Among 12 crystals that contain copper, a crystal is sought whose density is 3.40 g/cm³, to within 0.20 g/cm³. For this purpose the density is calculated candidate by candidate with PBE using VASP 6.6.1. The following table gives the mean atomic mass of the candidates, which is available before any calculation is made.

| candidate | mean atomic mass (u) |
|---|---|
| Cu3Sn2 (Pm-3m) | 85.6 |
| Cu3OF3 (Pm-3m) | 37.7 |
| CuH2 (P6/mmm) | 21.9 |
| BaCuGe (P-6m2) | 91.2 |
| Ta3Cu (I4/mmm) | 151.6 |
| CuH3 (ReO3 type) | 16.6 |
| Ni2Cu (P-6m2) | 60.3 |
| CuGe3Sb2I (P4/mmm) | 93.1 |
| Cu4W (P6/mmm) | 87.6 |
| Al2Cu (P1) | 39.2 |
| ZnCu (Cmcm) | 64.5 |
| TbCu2C (P4/mmm) | 74.5 |

Earlier results for crystals that contain copper show that those with a higher mean atomic mass mostly have a higher density. This is used to guide the choice of candidates.

The first candidate is BaCuGe, for which a density of 5.66 g/cm³ is obtained.

To lower the result, a crystal with a lower mean atomic mass is required, and Ni2Cu, with 60.3 u, is selected. It gives 8.92 g/cm³.

The result obtained for Ni2Cu does not follow the expected trend and moves away from the target. Hence the mean atomic mass is not all that counts, and additional candidates are calculated. A crystal with a lower mean atomic mass is needed because the last value is too high. The choice falls on CuH3 (mean atomic mass 16.6 u), which gives 3.29 g/cm³.

The target of 3.40 g/cm³ is met within the tolerance, and the search among the crystals ends here.